We search 14 films that contain manganese for one with a net spin moment per atom of 0.725 μB (to within 0.050 μB), calculating candidates one by one with LDA in VASP 6.6.1. For each candidate, the mean nearest-neighbour distance is already known from earlier calculations:

\begin{tabular}{lrrr}
\hline
candidate & crystal structure & film & mean nearest-neighbour distance (Å) \\
\hline
Mn5Ga3Pt2(110) & – & 9 Å, Pt at the surface & 2.55 \\
MnSi(001) & P2\_13 & 6.7 Å & 2.30 \\
Mn5Ga3Sn2(110) & – & 9 Å, Sn at the surface & 2.54 \\
MnNi2Cu(001) & – & 8 Å, Mn at the surface & 2.38 \\
MnCo2Si(110) & Heusler & 5.8 Å & 2.33 \\
MnGa(110) & – & 9 Å, Ga at the surface & 2.53 \\
MnRh(110) & CsCl type & 4.2 Å & 2.50 \\
MnSiSb2(11-20) & P3m1 & 5.9 Å & 2.40 \\
MnAl2Ni(110) & P4/mmm & 5.9 Å & 2.42 \\
MnIr(110) & P4/mmm & 3.7 Å & 2.57 \\
Mn3Ga(0001) & P6\_3/mmc & 6.1 Å & 2.36 \\
MnNiP(010) & Pnma & 3.4 Å & 2.22 \\
MnZn2Ni(110) & P4/mmm & 7.4 Å & 2.43 \\
Mn5Al2Ga3(110) & – & 9 Å, Al at the surface & 2.52 \\
\hline
\end{tabular}

For films that contain manganese, earlier results suggest that the net spin moment per atom is mostly larger where the mean nearest-neighbour distance is larger, and the search follows this trend. We start with MnIr(110), which gives 1.538 μB. The result is above the target. Next is MnNi2Cu(001), with a smaller mean nearest-neighbour distance of 2.38 Å, giving 0.984 μB. The last two results point, on a straight line, to a mean nearest-neighbour distance of about 2.29 Å. The nearest remaining crystal is MnSi(001), with 2.30 Å, giving 0.756 μB. This is the crystal we were after, which completes the search.